# Finding the strain along [0001] under uniaxial stress that gives MnFeTe2 (P-3m1) a chosen volume per atom

Which strain along [0001] under uniaxial stress gives MnFeTe2 (P-3m1) a volume per atom of 19.814 Å³, within 0.009 Å³? This is found by calculation, with PBE in GPAW. The choice is restricted to -1, -0.5, 0, +0.5 and +1 %.

Starting at 0 %, the value comes out at 19.784 Å³. The value so far is too low. Since stretching a crystal usually gives it more volume, the next setting is +1 %, on the side this points to. It gives 19.875 Å³. A straight line through the last two runs reaches the target at about +0.33 %. The nearest available setting, +0.5 %, gives 19.831 Å³. The results for 0 % and +0.5 % lie on either side of 19.814 Å³. These are adjacent settings, so there is nothing left to try, and neither is within the tolerance. Of the two, +0.5 % comes closer with 19.831 Å³. Interpolating linearly gives about +0.32 % for the target.